Question: at which biaxial strain in the (10-10) plane does the volume per atom of TaSiC2 (P3m1) come to 12.50 Å³, within 0.01 Å³? I answer it with SevenNet-l3i5 calculations in SevenNet. I have no settings other than -1, -0.5, 0, +0.5 and +1 % to work with.

Starting point −0.5 %. Result: 12.29 Å³.

I need to correct a value that is too low. Given that stretching a crystal usually gives it more volume, the setting to try is 0 %. It yields 12.36 Å³.

A linear estimate gives about +1.00 %. I take +1 %, the nearest setting, and get 12.51 Å³.

That meets the target of 12.50 Å³, and I end the search.